Finding the share of Si replaced by Sn at which SiO2 (P6_3/mmc) reaches a given effective electron mass

At what share of Si replaced by Sn does the effective electron mass of SiO2 (P6_3/mmc) reach 1.27 mₑ, within 0.05 mₑ? To be settled by PBEsol calculations in SIESTA. The available settings are 25, 50, 75 and 100 %. No runs are possible between or beyond them.

First run at 75 %: 0.36 mₑ. Since the value is too low and one run cannot show the trend, a run at 100 % follows. It gives 0.21 mₑ. Since the last step went away from the target, the next run is at 25 %, on the other side. It gives 1.26 mₑ. Inside the tolerance, so search finished. Total: three runs.

The table below gives every run, in the order carried out.

```
share replaced (%)  electron mass (mₑ)
75                                0.36
100                               0.21
25                                1.26
```